### Finding the strain along [001] under uniaxial stress that gives Fe (bcc) the wanted transverse strain

Let's find, for Fe (bcc), the strain along [001] under uniaxial stress at which the transverse strain is 0.578 %, allowing 0.080 % either way. The calculations are done with PBEsol in VASP. Our options for the calculation are -2.4, -1.2, +1.2 and +2.4 %. Any answer has to be one of these.

The first run, at −1.2 %, gives 0.407 %. Here is the reasoning. The value is too low, and a crystal that is stretched in one direction usually shrinks across it. Following that, we pick −2.4 % and get 0.830 %. No available setting works. The target of 0.578 % lies between the results for −2.4 % and −1.2 %, two neighbouring settings, yet both miss the tolerance. Of the two, −1.2 % is closest with 0.407 %. Drawing a line between them, we would hit the target near −1.7 %.